Which of 10 crystals of space group Fm-3m has a Young's modulus of 312.70 GPa, within 7.00 GPa? The Young's modulus is calculated with r2SCAN in the unnamed plane-wave code, one candidate at a time. In the following table, the mean nearest-neighbour distance known from earlier calculations is shown for each candidate.

| candidate | mean nearest-neighbour distance (Å) |
|---|---|
| KLaHf2O6 | 2.225 |
| Sr2MgReO6 | 2.097 |
| Ba2GaOsO6 | 2.157 |
| Ba2AlOsS6 | 2.573 |
| KLaTi2O6 | 2.112 |
| MnFeNi6 | 2.496 |
| Sr2TiGeO6 | 2.068 |
| BaLaZr2O6 | 2.263 |
| Ca2SiGeO6 | 1.950 |
| Sr2MgBiO6 | 2.199 |

For crystals of space group Fm-3m, a lower Young's modulus has mostly been found together with a larger mean nearest-neighbour distance in earlier results, and candidates are chosen on this basis. The first crystal calculated is Ba2AlOsS6, with a Young's modulus of 94.21 GPa. The value falls short of the target. Next, Sr2TiGeO6 is chosen for its smaller mean nearest-neighbour distance (2.068 Å), and 312.23 GPa is obtained. The target, 312.70 GPa, is met by this crystal, which is therefore the one sought.